Matching a required estimated Vickers hardness within a set of crystals that contain phosphorus

This search targets an estimated Vickers hardness of 6.8 GPa (within 0.1 GPa) among 16 crystals that contain phosphorus. I calculate candidates one by one with PET-OMat-S+D3(BJ) in UPET.

From earlier calculations, I have the following values of volume per atom for the candidates.

```
candidate	volume per atom (Å³)
B6Sb5P (P31m)	16.58
Ga4InAs2P3 (P1)	22.23
In5As4P (Cm)	27.95
Al5Sb2P3 (I-4m2)	23.46
Al2AsP (P3m1)	21.46
Al5As4P (Cm)	22.23
Al4P3N (Amm2)	17.36
Ga3InP4 (P-4m2)	21.45
Al2Ga5InP8 (Cm)	20.85
Ga4In4Sb4AsP3 (P3m1)	27.51
Al2GaInSbAsP2 (Cm)	24.07
Ga4Sb2AsP (P-4m2)	25.05
Ga3SbAsP (Imm2)	23.84
GaIn4AsP4 (Cm)	24.93
Al5InP6 (C222)	21.02
Ga5InP6 (Cm)	21.04
```

Since earlier results for crystals that contain phosphorus mostly pair a larger volume per atom with a lower estimated Vickers hardness, I use the volume per atom to pick which candidate to try. I begin with Ga4In4Sb4AsP3 and find an estimated Vickers hardness of 4.1 GPa. The result falls short of the target. I therefore choose Ga3SbAsP, whose volume per atom is smaller at 23.84 Å³, and obtain 5.4 GPa. Drawing a straight line through the two most recent results, I place the target at a volume per atom of about 19.89 Å³. Among those left, Al2Ga5InP8 (20.85 Å³) lies nearest and gives 6.8 GPa. I find the target of 6.8 GPa met by Al2Ga5InP8, with 6.8 GPa, after three runs.